A wanted minimum direct gap for Al3InO6 (R3) by adjusting the biaxial strain in the (0001) plane

The aim is the biaxial strain in the (0001) plane at which Al3InO6 (R3) has a minimum direct gap of 3.71 eV, to within 0.02 eV. Calculations use PBEsol in ABINIT 10.8.3. The available settings are -2, -1, 0, +1 and +2 %. No other setting can be run.

The first run, at -1 %, gives 3.86 eV. That lies above the target. To find the direction, a second run is made at -2 %, and it gives 3.95 eV. The last two runs, joined by a straight line, point to about +0.7 %. At +1 %, the nearest available setting, the result is 3.64 eV. By a straight line through the last two runs, the target lies at about +0.3 %. Taking the nearest setting, 0 %, the result is 3.76 eV. The search ends without a match. The target of 3.71 eV lies between the results for 0 % and +1 %, which are adjacent settings, yet both miss the tolerance. Of the two, 0 % comes closest with 3.76 eV. Linear interpolation puts the target near +0.4 %.

The following table gathers these runs in the order in which they were made.

```
strain (%)	minimum direct gap (eV)
-1	3.86
-2	3.95
1	3.64
0	3.76
```